For AlGa2As2P (P3m1), we look for the biaxial strain in the (11-20) plane that brings the mean nearest-neighbour distance to 2.385 Å, allowing a tolerance of 0.002 Å. Each run is an r2SCAN calculation in the unnamed plane-wave code. Keep in mind that runs are possible at -1.5, -0.75, 0, +0.75 and +1.5 % and at no other settings.

Our starting point is -0.75 %. There the result is 2.397 Å. We know that stretching a crystal usually moves its atoms apart. With the current value too high, this points to -1.5 % as the next setting, and the run there gives 2.385 Å. With this, the target of 2.385 Å is met within the tolerance, and we stop.